Target: an in-plane stress of -0.19 GPa for Cs2PdI6 (I4/mmm), within 0.03 GPa, to be reached by adjusting the biaxial strain in the (001) plane. Runs use WC in GPAW. The settings open to us are limited to -1, -0.5, +0.5 and +1 %.

Starting at -1 %: -0.34 GPa. Next run: -0.5 %, chosen because the value is too low and more stretching needs more tensile stress. It gives -0.18 GPa. That meets the target of -0.19 GPa: -0.5 % gives -0.18 GPa. Interpolated between runs, the point of exactly -0.19 GPa lies near -0.531 %.